# Searching crystals that contain sulfur for a wanted minimum direct gap

We search 12 crystals that contain sulfur for a minimum direct gap of 2.23 eV, within 0.09 eV, and calculate the minimum direct gap for one candidate at a time with PBEsol in GPAW 26.7.0. The table below lists the known mean atomic mass of each candidate.

```
candidate          mean atomic mass (u)
Pt4Te3SeS4 (R3m)                    114
HgPb2Te2S (P3m1)                    150
ZrHfS4 (Cmmm)                        66
InAuS3 (C2/c)                        82
Rb2GeS3 (C2/m)                       57
PbS (zinc blende)                   120
Hf2SN2 (P-3m1)                       83
Mg2Zn2Te3S (Cm)                      74
RbHS (P2_1/m)                        40
ZrS2 (P4_2/nmc)                      52
Li2CdSiS4 (I-42m)                    35
MgHfS3 (P4mm)                        60
```

To choose the next candidate, I rely on earlier results for crystals that contain sulfur: those with a higher mean atomic mass mostly have a smaller minimum direct gap.

We start with MgHfS3, whose minimum direct gap comes out at 1.13 eV.

With the result below the target, we turn to a lower mean atomic mass. The candidate Li2CdSiS4 has a mean atomic mass of 35 u and gives 2.82 eV.

The last two results suggest, by a straight line, a mean atomic mass of about 44 u for the target. Among the candidates left, RbHS (40 u) is nearest, and its result is 3.04 eV.

With RbHS, the result moves the wrong way, contrary to the rule of thumb. This shows that more than the mean atomic mass matters, so we keep searching. To bring the result down, we look for a crystal with a higher mean atomic mass. Rb2GeS3, at 57 u, gives 2.25 eV.

The search stops here, after four runs, because this crystal meets the target closely enough.